This section searches for the uniaxial strain along y that gives SnTe (rock salt) a pressure of −0.33 GPa, with a tolerance of 0.10 GPa. All runs use PBE, as implemented in the unnamed plane-wave code. Calculations are available only at -2.98, +0.16, +1 and +3.7 %.

We start at +3.7 %, which gives −1.21 GPa. The value so far is too low. Since stretching a crystal lowers the pressure in it, the next setting is +0.16 %, which gives −0.06 GPa.

A linear estimate from the last two runs places the target near +0.99 %. The closest setting that can be run is +1 %, and it gives −0.38 GPa. At +1 %, with −0.38 GPa, the result lies within the tolerance, and the search ends after three runs.